We ask at which pressure the elastic constant C13 of SnO2 (rutile) reaches 156 GPa within 1 GPa, and answer this with PBEsol calculations in VASP 6.6.1. We compute this quantity only at 0, 1.5, 3 and 6 GPa.

The first run, at 6 GPa, gives 169 GPa. Because the first run sits at an extreme setting and its value exceeds the target, every remaining candidate lies on one side. The next run uses 1.5 GPa and yields 149 GPa.

Drawing a straight line through the two latest results places the target at about 3.1 GPa. At the nearest setting, 3 GPa, we find 156 GPa. This result lies within the tolerance, and the search ends.